Among 12 crystals that contain lead, the one sought has a maximum zone-centre phonon frequency without LO shift of 208 cm⁻¹, allowing 20 cm⁻¹. Its maximum zone-centre phonon frequency without LO shift is obtained candidate by candidate with PET-OMat-S in UPET 0.3.1.

Below, the volume per atom of each candidate is given as found in earlier calculations.

```
candidate    structure  volume per atom (Å³)
VGaPb2O6        P4/mmm                  12.2
Pb5TeS4          I-4m2                  38.6
AlPbAsSe        P4/mmm                  24.5
Pb5Se4S           R-3m                  29.4
GdAgPb        P6_3/mmc                  25.5
NbAlPb2O6       P4/mmm                  12.7
PbZrO3            Amm2                  15.0
Sr2HfPbO6       P4/mmm                  14.9
Ti2Sn2Pb3C3       P3m1                  21.2
Si2PbC3           P3m1                  13.0
Na2CoPbO4         C2/m                  12.5
TaGePbBiO6       F-43m                  15.5
```

Earlier results for crystals that contain lead show that those with a larger volume per atom mostly have a lower maximum zone-centre phonon frequency without LO shift. This guides the choice among the candidates. The first candidate is NbAlPb2O6, with a maximum zone-centre phonon frequency without LO shift of 684 cm⁻¹. Too high a value calls for a larger volume per atom. The candidate Pb5Se4S, with 29.4 Å³, is calculated next and gives 196 cm⁻¹. That value meets the target of 208 cm⁻¹, so this crystal is the one looked for.